For Al4TeSeS2 (P3m1), the strain along [11-20] under uniaxial stress is sought that gives a band gap of 0.28 eV to within 0.01 eV. Each setting is evaluated with PBE+D3(BJ) in VASP. Calculations are available only at 0, +1, +2 and +3 %, so the question can be answered only for these settings.

Starting at 0 %, the calculation returns 0.37 eV.

Because the opening run at the extreme end of the range already produced a value above the target, the search could move in one direction only. At +2 % the result was 0.28 eV.

Since the target of 0.28 eV is met within the tolerance, the search stops here.